The target is an effective electron mass of 0.78 mₑ, with a tolerance of 0.01 mₑ. We compute candidates from 8 crystals that contain rhenium one after the other, using PBEsol in the unnamed code.

We take the minimum direct gap of each candidate from earlier calculations and collect it in the table below.

```
candidate	structure	minimum direct gap (eV)
LiRePb2O6	Fm-3m	1.5
CuAuRe2O8	I-4	0.8
LiAuRe2O8	I-4	1.2
La2ReO5	P4/n	0.8
AgAuRe2O8	I-4	1.2
NaAuRe2O8	I-4	1.2
Y2ReO5	P4/n	0.8
KAuRe2O8	I-4	1.3
```

Among crystals that contain rhenium, a larger minimum direct gap has mostly gone together with a smaller effective electron mass in earlier results, and the search makes use of this. The search opens with KAuRe2O8. Its effective electron mass is 0.69 mₑ. This is too low, so we take a crystal with a smaller minimum direct gap next: AgAuRe2O8, whose minimum direct gap is 1.2 eV. It gives 0.78 mₑ. This crystal is the one the search looks for, and the search ends after two runs.